## Selecting from crystals of three elements by band gap

The task: find one of 10 crystals of three elements whose band gap is 3.7 eV, within 0.1 eV. We calculate candidates one by one with SCAN in VASP 6.6.1. The crystal structures come from an earlier relaxation with HSE06. The mean atomic mass of every candidate is already known. The table lists it.

\begin{tabular}{lr}
\hline
candidate & mean atomic mass (u) \\
\hline
ZrCdO3 (R-3) & 50.3 \\
Pb3TeSe2 (P2/m) & 151.2 \\
RbPbBr3 (cubic perovskite) & 106.5 \\
NbAgN2 (R-3m) & 57.2 \\
Mg2PN3 (Cmc2\_1) & 20.3 \\
SiPbO4 (F-43m) & 49.9 \\
Sr2TiO4 (I4/mmm) & 41.0 \\
Ba2HfSe4 (I4/mmm) & 109.9 \\
MgCdSe2 (Cm) & 73.7 \\
SnSiO4 (F-43m) & 35.1 \\
\hline
\end{tabular}

We draw on earlier results for crystals of three elements. In these, a higher mean atomic mass mostly means a smaller band gap. That steers the choice.

1. First we calculate SiPbO4. We get 1.7 eV.
2. The result lies below the target. The next candidate needs a lower mean atomic mass. We take Mg2PN3 (20.3 u) and get 4.3 eV.
3. Fit a straight line to the last two results. The target sits at a mean atomic mass of about 27.1 u. SnSiO4, with 35.1 u, is the best match left and yields 3.7 eV.

This is the crystal we are looking for, so the search ends.